We calculate the net spin moment per atom of 14 crystals that contain iron one by one with r2SCAN in GPAW until one reaches 0.876 μB within 0.070 μB. For each candidate, the density of states near the Fermi level is already known from earlier calculations:

```json
[
  {"candidate": "Fe2Ni", "structure": "CdI2 type", "DOS within 0.2 eV of the Fermi level (states/eV per atom)": 0.912},
  {"candidate": "GaFe5", "structure": "Cmmm", "DOS within 0.2 eV of the Fermi level (states/eV per atom)": 0.518},
  {"candidate": "FeCo2Pd", "structure": "C2/m", "DOS within 0.2 eV of the Fermi level (states/eV per atom)": 0.685},
  {"candidate": "FeCoB", "structure": "Fmmm", "DOS within 0.2 eV of the Fermi level (states/eV per atom)": 0.518},
  {"candidate": "FeCo2Se4", "structure": "C2/m", "DOS within 0.2 eV of the Fermi level (states/eV per atom)": 0.490},
  {"candidate": "Sr2FeWO6", "structure": "Fm-3m", "DOS within 0.2 eV of the Fermi level (states/eV per atom)": 0.172},
  {"candidate": "Fe4AsC2Cl", "structure": "P-6m2", "DOS within 0.2 eV of the Fermi level (states/eV per atom)": 0.454},
  {"candidate": "Fe3Co2Pt", "structure": "P-3m1", "DOS within 0.2 eV of the Fermi level (states/eV per atom)": 0.903},
  {"candidate": "FeRuBi2O6", "structure": "R3", "DOS within 0.2 eV of the Fermi level (states/eV per atom)": 0.361},
  {"candidate": "LuFe2BiO6", "structure": "P4/mmm", "DOS within 0.2 eV of the Fermi level (states/eV per atom)": 0.355},
  {"candidate": "HfFeIr6", "structure": "Fm-3m", "DOS within 0.2 eV of the Fermi level (states/eV per atom)": 0.905},
  {"candidate": "Fe2NiPt", "structure": "Pmm2", "DOS within 0.2 eV of the Fermi level (states/eV per atom)": 0.627},
  {"candidate": "FeRh", "structure": "CsCl type", "DOS within 0.2 eV of the Fermi level (states/eV per atom)": 0.796},
  {"candidate": "FeS", "structure": "rock salt", "DOS within 0.2 eV of the Fermi level (states/eV per atom)": 1.070}
]
```

Earlier results for crystals that contain iron show that those with a higher density of states near the Fermi level mostly have a larger net spin moment per atom, and this guides the choice. For FeRh, the first candidate, we get 2.197 μB. The last value lies above the target, so the next candidate needs a lower density of states near the Fermi level. We choose LuFe2BiO6 (0.355 states/eV per atom), which gives 0.767 μB. By linear estimate from the last two results, the target lies near a density of states near the Fermi level of 0.389 states/eV per atom. The closest remaining candidate, FeRuBi2O6 at 0.361 states/eV per atom, gives 0.600 μB. This time the rule of thumb fails: FeRuBi2O6 moves the result away from the target. We keep in mind that density of states near the Fermi level is not all that counts and go on. To bring the value up, we take Fe4AsC2Cl, a crystal with a higher density of states near the Fermi level of 0.454 states/eV per atom. The result is 0.871 μB. This crystal is the one the search looks for, so it ends here.